Calculations with G0W0@PBE, performed in VASP 6.6.1, are used to locate the pressure at which WSe2 (P6_3/mmc) has a band gap of 1.096 eV, within 0.007 eV. The atomic positions and cell shapes come from a prior relaxation at the PBE+D3(BJ) level. Within this study, a crystal can be computed at 0, 0.5, 1, 1.5 and 2 GPa only.

A first calculation at 0 GPa yields 1.228 eV. With the extreme setting of the first run giving too high a result, every remaining candidate lay on a single side of it. Of these, 0.5 GPa was tried next, and the calculation returned 1.189 eV. The two latest results, joined by a straight line, suggest about 1.69 GPa. At 1.5 GPa, the closest available value, the calculation gives 1.121 eV. On a linear estimate from the last two runs, the target lies near 1.87 GPa. The nearest setting on offer is 2 GPa, with a result of 1.091 eV. That is close enough to the target of 1.096 eV, so the search stops after four runs.